### Which of the crystals of four elements has the wanted maximum zone-centre phonon frequency without LO shift

The question was which of these 9 crystals of four elements has a maximum zone-centre phonon frequency without LO shift of 687 cm⁻¹, give or take 20 cm⁻¹. I ran the candidates one by one with PBE in the unnamed plane-wave code.

From earlier calculations, the candidates have the following volumes per atom.

\begin{tabular}{lrr}
\hline
candidate & structure & volume per atom (Å³) \\
\hline
K2NaAlAs2 & Ibam & 27.952 \\
LaScAl2O6 & P2\_1/c & 12.323 \\
HfZn2SnO6 & R3 & 11.862 \\
Sc6Al2CN & Fm-3m & 17.748 \\
MgAlInO4 & R3m & 11.520 \\
Na4Zn4AsP3 & P-43m & 19.772 \\
YGaIn2O6 & R3 & 12.701 \\
Ti2Pb2P3Cl3 & P-6m2 & 21.302 \\
Cs2Pb2I3Cl3 & P-4m2 & 45.560 \\
\hline
\end{tabular}

Earlier results for crystals of four elements show that those with a larger volume per atom mostly have a lower maximum zone-centre phonon frequency without LO shift. I used that to pick the next candidate.

I started with Sc6Al2CN, which gave 527 cm⁻¹. The value was too low, so the next candidate needed a smaller volume per atom. MgAlInO4 has 11.520 Å³. Its result was 683 cm⁻¹. This one fits, so I stopped here.